# Which of the crystals that contain sulfur has the wanted minimum direct gap?

Among 10 crystals that contain sulfur, we want one whose minimum direct gap is 1.932 eV, within 0.080 eV. The minimum direct gap comes from PBEsol calculations in VASP, one crystal at a time. Earlier calculations provide one more number per candidate, the formation energy. See the table.

| candidate | structure | formation energy (eV/atom) |
|---|---|---|
| Mg3SeS2 | P31m | -1.3499 |
| ZnCdSeS | Pmc2_1 | -0.6409 |
| Mg5Cd3S8 | P-42m | -1.1155 |
| RbInS2 | P6_3/mmc | -0.9105 |
| ZnCd3Se2S2 | Pm | -0.5956 |
| NaBiSeS | R3m | -0.7470 |
| Th2SN2 | I4/mmm | -1.9703 |
| CsAlS2 | Fd-3m | -1.0745 |
| LiBePS4 | I-4 | -0.7513 |
| Zn6TeSe3S2 | Pm | -0.6422 |

For crystals that contain sulfur, earlier results show that a higher formation energy mostly goes with a smaller minimum direct gap. We use this to pick the next candidate. First we calculate NaBiSeS. Its minimum direct gap is 1.419 eV. Too low. We move to a lower formation energy and choose Mg5Cd3S8, whose formation energy is -1.1155 eV/atom. The result is 2.293 eV. A linear estimate from the last two results gives a formation energy of about -0.9633 eV/atom. Among the crystals left, RbInS2 is nearest, at -0.9105 eV/atom. It gives 1.979 eV. So this crystal is the one we wanted. We stop.